This search aimed to find the share of Zr replaced by Hf that brings the density of ZrC (rock salt) to 8.37 g/cm³, within 0.30 g/cm³. All runs used PBEsol in VASP. Only the settings 0, 25, 50, 75 and 100 % were available for the runs.

Starting at 75 %, we obtained 11.35 g/cm³.

Because the value was too high and one run gave no direction, we made a second run at 100 %. It came out at 12.96 g/cm³.

A linear estimate from the last two runs gave about 29 %. At 25 %, the nearest available setting, the result was 8.24 g/cm³.

That result met the target of 8.37 g/cm³, and no further runs were made.

Below, the runs described so far are listed in the order they were carried out.

\begin{tabular}{lr}
\hline
share replaced (\%) & density (g/cm³) \\
\hline
75 & 11.35 \\
100 & 12.96 \\
25 & 8.24 \\
\hline
\end{tabular}